Which of 13 crystals that contain phosphorus has a band gap of 1.6 eV, within 0.1 eV? The band gap is calculated with HSE06@PBE in GPAW, one candidate at a time. The crystal structures were relaxed beforehand with PBE. The mean atomic mass of each candidate is already known:

```
candidate            mean atomic mass (u)
InBSbP (P3m1)                          70
KNa2PS4 (I-42m)                        31
GaIn3P4 (Cm)                           67
Ba3ZnP2O (P4/mmm)                      79
Al3Ga3As4P2 (P-4m2)                    54
Al2Ga3InP6 (Cm)                        47
K4P3I3 (Cm)                            63
Al2GaInP4 (P-42m)                      45
AlGa2P3 (I-4m2)                        43
BeCdSi2P4 (I-4)                        38
Ga3InP4 (R3m)                          56
AlGaIn2AsP3 (Pmm2)                     62
Al6As5P (P3m1)                         47
```

The choice is guided by earlier results for crystals that contain phosphorus: where the mean atomic mass is higher, the band gap is mostly smaller. Starting with KNa2PS4 gives 3.8 eV. Since the value is too high, the search moves to a higher mean atomic mass: InBSbP (70 u), giving 0.8 eV. A straight line through the last two points calls for a mean atomic mass of about 60 u. AlGaIn2AsP3, whose mean atomic mass is 62 u, comes nearest and gives 1.5 eV. The value falls inside the tolerance, so the search stops with this crystal.